Here it is shown how the biaxial strain in the (100) plane can be found at which the volume per atom of W2Mo2Se7S (Cm) equals 18.53 Å³ to within 0.05 Å³. Each run is a calculation with GFN1-xTB in tblite. The choice of settings is limited, since a run can be set up only at -1.5, -0.75, 0, +0.75 and +1.5 %.

At +1.5 %, the first run gives 19.55 Å³. So far the result is too high. It is known that stretching a crystal usually gives it more volume. Accordingly, +0.75 % is tried next, and 19.30 Å³ is obtained. From the last two runs, a straight line gives about -1.56 % for the target. The closest available setting, -1.5 %, is chosen, and 18.56 Å³ is found. The target is therefore met within the tolerance, and the search ends here after three runs.

The table below summarises the runs described above, listed in the order in which they were performed.

| strain (%) | volume per atom (Å³) |
|---|---|
| 1.5 | 19.55 |
| 0.75 | 19.30 |
| -1.5 | 18.56 |